## Which of the crystals that contain lutetium meets the formation energy target

Using PBEsol in CP2K 2026.2, candidates from 12 crystals that contain lutetium are calculated in turn to find a formation energy of -1.13 eV/atom, within 0.10 eV/atom. Each candidate is listed with its mean atomic mass, which is already known.

| candidate | structure | mean atomic mass (u) |
|---|---|---|
| LuHf | WC type | 177 |
| LuAl3 | P6_3/mmc | 64 |
| LuIn2BiO6 | P-3m1 | 71 |
| LuTaO4 | Cmc2_1 | 70 |
| Lu4TiSe4O4 | C2/m | 87 |
| LuAlO3 | R3c | 50 |
| LuGaO3 | R-3c | 59 |
| LuTe | WC type | 151 |
| LuCo6Ge6 | P6/mmm | 74 |
| LuPO4 | I4_1/amd | 45 |
| Lu3GaO6 | R3 | 69 |
| LuAlO3 | I4/mcm | 50 |

For crystals that contain lutetium, earlier calculations found a higher formation energy mostly where the mean atomic mass is higher. The next candidate is picked on that basis.

LuHf is calculated first and gives -0.01 eV/atom. That is too high, so the next candidate should have a lower mean atomic mass: LuTe, with 151 u, which gives -1.12 eV/atom. That matches the target of -1.13 eV/atom within the tolerance. Search done after two runs.